Finding the biaxial strain in the (0001) plane that gives Zr4Al2CN (P-3m1) a target mean nearest-neighbour distance

This search asks at which biaxial strain in the (0001) plane the mean nearest-neighbour distance of Zr4Al2CN (P-3m1) reaches 2.4361 Å, within 0.0010 Å. PBEsol calculations in VASP answer it. Runs exist only at the following settings: -1.2, 0, +1.2 and +2.4 %.

A first run at 0 % returns 2.4435 Å.

The current value is too high, and stretching a crystal usually moves its atoms apart. The search therefore continues with -1.2 %, where it finds 2.4361 Å. With this result inside the tolerance, the search is complete.